Density of Ba2VMnO6 (Pmm2) as a function of biaxial strain in the (001) plane

We look for the biaxial strain in the (001) plane that brings the density of Ba2VMnO6 (Pmm2) to 6.311 g/cm³ (tolerance 0.020 g/cm³), calculating with PBEsol in the unnamed plane-wave code. Settings available for runs: -3, -1.5, 0, +1.5 and +3 %. Intermediate values are not covered.

At 0 %, the calculation gives 6.558 g/cm³. The current result is too high, and stretching a crystal usually lowers its density. The search therefore moves to +1.5 % and obtains 6.446 g/cm³.

A linear estimate from the last two points puts the target near +3.3 %. We run at +3 %, the closest setting, and get 6.324 g/cm³. This matches the target of 6.311 g/cm³ within tolerance. The search stops after three runs.